The task is to find, among 9 crystals that contain aluminium, one with a formation energy of -0.902 eV/atom ± 0.100 eV/atom. Candidates are calculated one after another with r2SCAN in the unnamed plane-wave code. For every candidate, the mean atomic mass is known in advance:

```
candidate           mean atomic mass (u)
Mg2AlAgSe4 (I-42m)                  62.4
AlGa2InP4 (R3m)                     50.6
TiAl5Ir (P4/mmm)                    53.6
Al3CoRh (P3m1)                      48.6
Al4W5 (P-3m1)                      114.1
Sr4VAlO8 (C2/m)                     39.7
Ti2AlW (P4/mmm)                     76.6
AlInSbAs (P3m1)                     84.6
Al2SiGeO7 (Cm)                      24.2
```

Earlier results for crystals that contain aluminium show that those with a higher mean atomic mass mostly have a higher formation energy. This guides the choice of the next candidate. We start with Sr4VAlO8. Its formation energy comes out as -3.099 eV/atom. Since the value is too low, the next crystal should have a higher mean atomic mass. The choice is Ti2AlW, at 76.6 u, and it yields -0.304 eV/atom. Joining the last two results by a straight line gives a mean atomic mass of roughly 68.7 u for the target. The nearest candidate left is Mg2AlAgSe4 (62.4 u), and it gives -1.108 eV/atom. The search is concluded at this step. Given the rule that guided it and the values obtained, the mean atomic mass sought lies between 62.4 u and 76.6 u. Among the candidates that have not been tried, there is none in this range. For comparison, the closest result was that of Mg2AlAgSe4, at -1.108 eV/atom, after three runs in total.